### Finding the biaxial strain in the (001) plane that gives TaNbCN (P4/mmm) a chosen strain normal to the plane

Let me now determine at which biaxial strain in the (001) plane the strain normal to the plane of TaNbCN (P4/mmm) equals -0.8 % to within 0.1 %. I calculate it with PBE, running CP2K. Runs are possible at -2.4, -1.2, +1.2 and +2.4 %, and at no other settings.

The first run, at +1.2 %, gives -0.4 %. So far the result is too high, and I know that a crystal that is stretched in a plane usually gets thinner across it. That points me to +2.4 %. It gives -0.8 %. That is within the tolerance, so I stop here.